For LiNbO3 (R3c), the task is to locate the share of Nb replaced by Ta that gives a lattice parameter a of 5.1441 Å, with a tolerance of 0.0006 Å. The runs are done with PBEsol in VASP 6.6.1. It is worth keeping in mind that the runs are limited to a fixed set of settings, namely 0, 25, 50, 75 and 100 %.

At 50 %, the starting point, the result is 5.1379 Å. This value lies below the target. One run alone does not tell us in which direction to go, so we try 75 % next and obtain 5.1410 Å. Drawing a straight line through the last two results, we expect the target near 100 %. We run the closest available setting, 100 %, and obtain 5.1444 Å. This agrees with the target within the tolerance, which concludes the search.